Question: at which share of Na replaced by Li does the mean nearest-neighbour distance of NaCl (rock salt) reach 2.551 Å, within 0.010 Å? Calculations with optB88-vdW in VASP answer it. The accessible settings are limited to 0, 25, 50, 75 and 100 %.

The first run, at 25 %, gives 2.748 Å. The value is above the target, but one run cannot show the direction. At 0 % the result is 2.795 Å. That step went the wrong way. At 50 %, on the other side, the result is 2.693 Å.

Since the last step fell short, the search goes on to 75 %, which gives 2.630 Å. Not far enough yet. At 100 %, further in the same direction, the result is 2.553 Å. The target 2.551 Å is met within the tolerance, and the search ends.